## Search among films that contain magnesium for a given work function

Among 12 films that contain magnesium, one is sought whose work function lies within 0.08 eV of 4.19 eV. The work function is obtained candidate by candidate from PBE calculations in GPAW. Values of the mean nearest-neighbour distance from earlier calculations are given for each candidate in the table below.

```
candidate        crystal structure                     film  mean nearest-neighbour distance (Å)
CaMg(11-20)                      –   7 Å, Ca at the surface                               3.3156
LaMgAlAu(110)                F-43m                    7.6 Å                               2.9714
MgZnIn(001)                      –  10 Å, In at the surface                               2.8709
Li5Mg6Al9(100)                   –  10 Å, Mg at the surface                               2.8042
MgZn2CdO4(010)                Amm2                   12.0 Å                               1.9627
MgIn2(001)                       –  12 Å, Mg at the surface                               3.1000
Mg2AlAu(0001)                    –   8 Å, Al at the surface                               2.7371
Li2Mg(100)                    Cmcm                    7.3 Å                               2.8227
MgCu2SnSe4(100)               C2/m                   19.0 Å                               2.5586
YMg(110)                 CsCl type                    8.1 Å                               3.2408
MgScAg(100)                      –   7 Å, Mg at the surface                               2.9116
MgZnAg(001)                      –  10 Å, Ag at the surface                               2.8325
```

Within films that contain magnesium, earlier work shows that a smaller work function is mostly found together with a larger mean nearest-neighbour distance, and candidates are chosen accordingly.

The search begins with MgZn2CdO4(010), which gives 5.43 eV.

The value lies above the target, so MgCu2SnSe4(100), whose mean nearest-neighbour distance of 2.5586 Å is larger, is calculated next, giving 5.37 eV.

The result exceeds the target. The next candidate is therefore MgIn2(001), whose mean nearest-neighbour distance is larger at 3.1000 Å, and it yields 3.35 eV.

A linear estimate from the last two results places the target near a mean nearest-neighbour distance of 2.8749 Å. The closest remaining candidate is MgZnIn(001), at 2.8709 Å, which yields 3.96 eV.

A straight line through the last two results puts the target at a mean nearest-neighbour distance of about 2.7845 Å. Of the candidates left, Li5Mg6Al9(100) comes nearest (2.8042 Å), and it gives 3.82 eV.

The result for Li5Mg6Al9(100) moved away from the target, against the rule of thumb, so the mean nearest-neighbour distance evidently does not decide the matter alone. With the result below the target, Mg2AlAu(0001) follows, having a mean nearest-neighbour distance of 2.7371 Å, which is smaller. Its result is 4.16 eV.

The result falls within the tolerance of the target, so this is the crystal being sought.